For GeSiC2 (P-4m2), which share of Si replaced by Sn brings the density to 5.664 g/cm³, give or take 0.090 g/cm³? We find out by running r2SCAN in the unnamed code. Calculations can be done at 0, 25, 50, 75 and 100 % and at no other settings.

Starting at 0 %, we obtain 4.665 g/cm³. We started at the edge of the range and landed too low. From here the search can only go one way, so we try 50 %. This gives 5.690 g/cm³. That is within the tolerance, so the search ends here after two runs.